Using GFN1-xTB in tblite, we looked for the biaxial strain in the (001) plane at which the maximum zone-centre phonon frequency without LO shift of Si3Ge4Sn (Pmm2) equals 349 cm⁻¹ to within 1 cm⁻¹. Only the settings -1, 0, +1 and +2 % are available for runs, so the search is limited to these.

The first run, at 0 %, gives 343 cm⁻¹. Since the value is too low and one point alone gives no direction, we try -1 % next, which yields 349 cm⁻¹. This meets the tolerance, and the search is finished.